Screening of crystals that contain silicon by minimum direct gap

To identify which of 11 crystals that contain silicon had a minimum direct gap of 1.352 eV within 0.200 eV, the candidates were calculated individually with AM05 in SIESTA. The crystal structures had been relaxed beforehand with PBE. The mean atomic mass of each candidate was already known and is listed in the following table.

\begin{tabular}{lr}
\hline
candidate & mean atomic mass (u) \\
\hline
SiSn3O8 (Pmmm) & 42.7 \\
TiSi3C4 (P3m1) & 22.5 \\
Si9Ge (R3m) & 32.5 \\
Hf2TiSiO8 (Cmm2) & 46.7 \\
ZrSiC2 (P3m1) & 35.8 \\
ZrSi2O6 (C222) & 27.0 \\
Si2CO6 (C222) & 18.2 \\
VCoSi (half-Heusler) & 46.0 \\
SiC3 (P3m1) & 16.0 \\
Si13Ge3 (Cm) & 36.4 \\
Si2Ge (C2/c) & 42.9 \\
\hline
\end{tabular}

Earlier work on crystals that contain silicon had shown a general tendency for a higher mean atomic mass to accompany a smaller minimum direct gap, and the search followed this tendency.

1. SiSn3O8 was calculated first, and its minimum direct gap was found to be 0.545 eV.
2. As the value fell short of the target, the next candidate was Si13Ge3, whose mean atomic mass was lower at 36.4 u. The result was 0.550 eV.
3. Being too low, the result led to the choice of Si9Ge, a crystal with a lower mean atomic mass of 32.5 u, which yielded 1.295 eV.

This result identified the crystal that had been sought, after three runs.